Goal for Ba2TaBiO6 (Fm-3m): find the strain along [111] under uniaxial stress that gives a minimum direct gap of 2.58 eV, to within 0.01 eV. Runs are done in Quantum ESPRESSO at the PBEsol level. Calculations are limited to 0, +1, +2 and +3 %.

Beginning with 0 %, the value comes out at 2.61 eV. First run used the outermost setting, and the value was too high. That leaves settings on one side only. Next: +2 %, which gives 2.55 eV. Drawing a straight line through the two latest results points to roughly +1.0 %. At +1 %, the nearest setting, the value is 2.58 eV. This meets the target of 2.58 eV. Search ends.